Tuning the density of Zr2ZnAl2Ni (C2/m) by biaxial strain in the (001) plane

Using VASP with PBEsol, we searched for the biaxial strain in the (001) plane that brought the density of Zr2ZnAl2Ni (C2/m) to 6.12 g/cm³, within a tolerance of 0.01 g/cm³. Only the settings -3, -2, -1 and 0 % were available for the calculations.

We started at 0 % and obtained 6.05 g/cm³.

The next step followed from the fact that stretching a crystal usually lowers its density. Given that the value so far was too low, -1 % was evaluated and produced 6.12 g/cm³. This value fell within the tolerance, so the search was concluded after two runs.